Which of 12 crystals of space group C2/m that contain oxygen has a bulk modulus of 155 GPa, within 5 GPa? The bulk modulus is calculated for one candidate at a time with SevenNet-0 in SevenNet. The table below gives the formation energy of each candidate, taken from earlier calculations.

```
candidate     formation energy (eV/atom)
HfGeO4                           -2.5705
Ca2ZrRuO6                        -2.5192
Sc2Al2SiO8                       -3.0162
In3Ag5O4                         -0.3890
NaSc2CuO4                        -2.5621
MgGeO3                           -2.1779
SiO2                             -2.5860
HfTi2TaO8                        -3.1077
NaSc2AgO4                        -2.5484
NaSc2AuO4                        -2.5511
LaLuCu2O4                        -2.4018
Mg2Zn2SiSnO8                     -2.0699
```

The candidates are crystals of space group C2/m that contain oxygen. In earlier results for such crystals, a higher formation energy mostly went with a lower bulk modulus. This rule guides the search.

1. The search starts with NaSc2CuO4, whose bulk modulus is 76 GPa.
2. The result lies below the target. Next is HfTi2TaO8, with a lower formation energy of -3.1077 eV/atom. It gives 203 GPa.
3. A straight line through the last two results puts the target at a formation energy of about -2.9015 eV/atom. Of the candidates left, Sc2Al2SiO8 is closest, at -3.0162 eV/atom. It gives 157 GPa.

This is the crystal sought. The search took three runs.